This search asks which of 12 crystals that contain oxygen reaches a minimum direct gap of 8.08 eV, with a tolerance of 0.10 eV. The calculations use PBE0 in VASP 6.6.1 and treat the candidates one by one. The structures used here were not relaxed with the same method but had been relaxed beforehand with PBE. The table below gives the mean atomic mass of each candidate, a value we already know before the search begins.

```json
[
  {"candidate": "MgCdW2O8 (P2)", "mean atomic mass (u)": 52.7},
  {"candidate": "YMg2PO6 (Cc)", "mean atomic mass (u)": 26.4},
  {"candidate": "SiO2 (C222_1)", "mean atomic mass (u)": 20.0},
  {"candidate": "CdSi2GeO7 (C2)", "mean atomic mass (u)": 32.1},
  {"candidate": "AlIn2Cu3O6 (C2/m)", "mean atomic mass (u)": 45.3},
  {"candidate": "Ba3HfTi2O9 (Pmm2)", "mean atomic mass (u)": 55.3},
  {"candidate": "Sr3SnO (Pm-3m)", "mean atomic mass (u)": 79.5},
  {"candidate": "HfTiPb2O6 (P4mm)", "mean atomic mass (u)": 73.7},
  {"candidate": "SnSiO4 (I4_1md)", "mean atomic mass (u)": 35.1},
  {"candidate": "BaCaTi2O6 (P4/mmm)", "mean atomic mass (u)": 36.9},
  {"candidate": "La3Si2N3O4 (Immm)", "mean atomic mass (u)": 48.2},
  {"candidate": "SrTiO3 (cubic perovskite)", "mean atomic mass (u)": 36.7}
]
```

To choose among the candidates, we rely on earlier results for crystals that contain oxygen. In those, a higher mean atomic mass has mostly been accompanied by a smaller minimum direct gap. For YMg2PO6, the first candidate, the result is 6.07 eV. The result is too low. Following our rule, we turn to SiO2, which has a lower mean atomic mass of 20.0 u, and obtain 8.10 eV. Since this result falls within the tolerance, we have found the crystal that matches 8.08 eV, after two runs.